Calculations with GFN1-xTB in tblite, made for one candidate at a time, are used to identify which of 9 point defects in crystals that contain carbon has a change in volume per atom of 1.911 %, within 0.070 %.

The following table lists the distance to the site's neighbours of each candidate, known from earlier calculations.

<table>
<tr><th>candidate</th><th>crystal structure</th><th>defect</th><th>mean distance to neighbours (Å)</th></tr>
<tr><td>Si4Ge3C</td><td>P-43m</td><td>Pb-doped, cell of 32 atoms</td><td>2.667</td></tr>
<tr><td>Si5SnC6</td><td>R3</td><td>P-doped, cell of 48 atoms</td><td>2.216</td></tr>
<tr><td>Si5Ge2SnC2</td><td>R3m</td><td>25% B</td><td>2.135</td></tr>
<tr><td>SiGe3C4</td><td>Cm</td><td>25% Sb</td><td>2.217</td></tr>
<tr><td>Si3Ge2C</td><td>P3m1</td><td>B-doped, +2.25% biaxial strain in the (0001) plane, cell of 24 atoms</td><td>2.031</td></tr>
<tr><td>Ti4CN3</td><td>Cmmm</td><td>8.33% F</td><td>2.218</td></tr>
<tr><td>Si3Ge2SnC2</td><td>P3m1</td><td>Sb-doped, cell of 32 atoms</td><td>2.329</td></tr>
<tr><td>Ti3CN2</td><td>P-3m1</td><td>Zr-doped, cell of 24 atoms</td><td>2.141</td></tr>
<tr><td>Si4SnC5</td><td>P3m1</td><td>Ge-doped, cell of 40 atoms</td><td>2.000</td></tr>
</table>

Guided by earlier results for point defects in crystals that contain carbon, in which a larger distance to the site's neighbours mostly came with a larger change in volume per atom, the search picks its candidates accordingly.

The search starts with Zr-doped Ti3CN2, whose change in volume per atom is found to be 0.016 %.

Since the result falls short of the target, the next candidate is Pb-doped Si4Ge3C, with a larger distance to the site's neighbours of 2.667 Å. Its result is 1.917 %.

Since its value falls within the tolerance, this crystal is the one sought.